In this example we search for a value of the pressure. At that value, the density of MgSc2O4 (R3m) should be 3.555 g/cm³, give or take 0.010 g/cm³. We use PBEsol in VASP for every run. Keep in mind that only a few settings are available. They are 0, 2.5, 5 and 10 GPa.

Let us start with 0 GPa. The result is 3.499 g/cm³.

The current value is too low. Here the physics helps, since pressure raises the density. The next setting is therefore 5 GPa. It gives 3.613 g/cm³.

Let us use a straight line through the last two results. It suggests about 2.5 GPa. The closest setting we can run is 2.5 GPa. The result there is 3.557 g/cm³.

This is within the tolerance. So the search stops here.